Using GPAW 26.7.0 with SCAN, the minimum direct gap is calculated for one candidate at a time, to find which of 14 crystals that contain antimony has a value of 0.374 eV, within 0.080 eV. For the relaxation of the crystal structures, PBE was used, a different method from the one behind these values.

The following table gives the mean atomic mass of all candidates, which is known beforehand.

```
candidate   structure  mean atomic mass (u)
AlGa2SbAs2      I-4m2                    73
AlGa2SbAs2       Imm2                    73
AlGa2SbP2       I-4m2                    58
SrMg2Sb2        P-3m1                    76
Al2GaSb3         P3m1                    81
Li2TaSbO6         R-3                    41
AlGa2Sb3         Imm2                    89
AlSb         wurtzite                    74
AlInSbAs         Pmm2                    85
TaAg2SbO6         R-3                    61
Al4Sb3As         P3m1                    69
Al2SbAs         P-4m2                    63
Ga8SbP7            Cm                    56
Al8SbP7            Cm                    35
```

For crystals that contain antimony, previous calculations suggest that a higher mean atomic mass usually goes together with a smaller value of the minimum direct gap. The search made use of this trend.

For the first candidate, Ga8SbP7, the calculated minimum direct gap is 0.718 eV.

The value is too high. The next choice is therefore TaAg2SbO6, which has a higher mean atomic mass of 61 u, and its result is 2.186 eV.

Here the rule of thumb fails, because the result for TaAg2SbO6 moved away from the target. The mean atomic mass alone does not decide the outcome, so the search continues. Since the result is above the target, a crystal with a higher mean atomic mass is chosen next. This is AlGa2Sb3, whose mean atomic mass is 89 u, and it gives 0.265 eV.

A straight line through the two latest results points to a mean atomic mass near 87 u. The remaining candidate closest to this is AlInSbAs (85 u). The calculation yields 0.227 eV.

Against the rule of thumb, AlInSbAs gives a value further from the target. So the mean atomic mass is only a rough guide, and more candidates are tried. Since the result is below the target, a crystal with a lower mean atomic mass is chosen next. This is Al2GaSb3, whose mean atomic mass is 81 u, and it gives 0.451 eV.

The result is within the tolerance, which means this crystal is the answer, found after five runs.